For Sc2SeO2 (I4/mmm), we want the pressure at which its density equals 4.637 g/cm³ within 0.020 g/cm³. Runs with WC in GPAW settle this. The settings available for the runs were 0, 3, 6 and 9 GPa, and no others.

We start at 6 GPa, which gives 4.870 g/cm³. The value so far is too high. Since pressure raises the density, the next setting should lie on the side that corrects this, so we try 0 GPa, which gives 4.625 g/cm³. The result is within the tolerance, so the search is complete after two runs in total. From interpolation between the runs, exactly 4.637 g/cm³ corresponds to roughly 0.29 GPa.